At what thickness of a film with (110) faces is the work function of AlRh (CsCl type) equal to 4.984 eV, within 0.007 eV? PBEsol calculations in VASP give the answer. Structures had been relaxed with PBE before these calculations. The search is limited to 6.4, 8.5, 10.6 and 12.7 Å, as runs at other settings are not possible.

The first run, at 6.4 Å, gives 4.852 eV.

Starting at the extreme setting left a value that is too low. Every remaining setting lies on one side. The next run uses 8.5 Å and gives 4.911 eV.

The direction holds, so the next run continues to 12.7 Å. It gives 4.986 eV.

That result is close enough to 4.984 eV. The search stops after three runs.

The table gives every run from this text in the order it was made.

| thickness (Å) | work function (eV) |
|---|---|
| 6.4 | 4.852 |
| 8.5 | 4.911 |
| 12.7 | 4.986 |